At what pressure does the lattice parameter b of FeHO2 (C2/c) reach 3.7502 Å, within 0.0007 Å? Calculations with PBEsol in GPAW 26.7.0 answer this. Runs are possible only at 0, 2, 4 and 6 GPa.

At 6 GPa, the result is 3.7446 Å. The result is too low, and pressure usually shortens the lattice parameters. So 2 GPa is the next setting. It yields 3.7515 Å. The target is crossed somewhere between 2 GPa and 6 GPa. A run at 4 GPa gives 3.7478 Å. Between 2 GPa and 4 GPa there is no further setting to try. Their results enclose 3.7502 Å but lie outside the tolerance. 2 GPa comes closest, with 3.7515 Å. Interpolating gives roughly 2.7 GPa.